Adjusting the biaxial strain in the (001) plane to set the mean nearest-neighbour distance of CoNi6PtSi8 (Pm)

At which biaxial strain in the (001) plane does the mean nearest-neighbour distance of CoNi6PtSi8 (Pm) reach 2.2649 Å, within 0.0005 Å? We answer this with PBEsol calculations in VASP. Runs are only possible at the following settings: -3, -2, -1 and 0 %.

A first calculation at 0 % yields 2.2750 Å. So far the value is too high. Since stretching a crystal usually moves its atoms apart, the next run moves to the side that this points to, with -1 %, and gives 2.2709 Å. A linear estimate through the two most recent results points to about -2.5 %. At -2 %, the nearest setting available, we get 2.2676 Å. A linear estimate from the last two results puts the target near -2.8 %. We therefore run at -3 %, the closest available setting, and obtain 2.2646 Å. This meets the tolerance, and the search ends here, having taken four runs in total.